InSn (NiAs type): finding the right biaxial strain in the (11-20) plane for a target in-plane stress

Task: tune the biaxial strain in the (11-20) plane until InSn (NiAs type) has an in-plane stress of −0.207 GPa, within 0.040 GPa. All runs are PBE+D3(BJ) in CP2K. The available settings are limited to -1, -0.5, +0.5 and +1 %, and the answer must be sought among these.

At −1 % the first run comes out at −0.363 GPa.

The value so far is too low. Since more stretching needs more tensile stress, the next run uses +0.5 %, which gives 0.175 GPa.

A straight line through the last two runs hits the target at about −0.57 %. The nearest available setting is −0.5 %, which gives −0.187 GPa.

That is within the tolerance, so the search stops here after three runs.